Using VASP with BLYP, we search for the thickness of a hydrogen-capped film with (001) faces giving Si2Ge (C2/c) an electron affinity of 3.49 eV, within 0.01 eV. Prior to these calculations, each structure was relaxed using PBE. Runs can only be done at 6.5, 9.7, 12.9 and 16.2 Å.

We start at 16.2 Å and obtain 3.53 eV.

Starting from an extreme setting left just one direction open once the first value proved too high. Next in line is 12.9 Å, which yields 3.49 eV.

Target reached: 12.9 Å gives 3.49 eV, using two runs in total.